At which pressure does the magnetocrystalline anisotropy energy of CoPd (R-3m) reach 0.137 meV/atom, within 0.001 meV/atom? Calculations with PBEsol in VASP answer this. The data set covers 0, 3, 6, 9 and 12 GPa and no other settings.

We start at 0 GPa. This gives 0.151 meV/atom. The first result, from an end setting, was too high. Settings on one side are all that is left. We try 3 GPa next. The result is 0.144 meV/atom. Drawing a straight line through the last two results puts the target near 6.0 GPa. The closest setting we can use is 6 GPa. The result is 0.137 meV/atom. This is within the tolerance. The search ends here.